## Finding the biaxial strain in the (001) plane that gives NbP (I4_1md) a target mean nearest-neighbour distance

Here we search for the biaxial strain in the (001) plane that brings the mean nearest-neighbour distance of NbP (I4_1md) to 2.526 Å within 0.001 Å, using PBEsol in Quantum ESPRESSO. Only 0, +0.75, +1.5 and +2.25 % can be chosen as settings for a run.

We begin with +2.25 %, which gives 2.531 Å. At this point the value is too high. Recall that stretching a crystal usually moves its atoms apart. Following this, we move to +1.5 %, which gives 2.526 Å. That is within the tolerance, and the search ends here.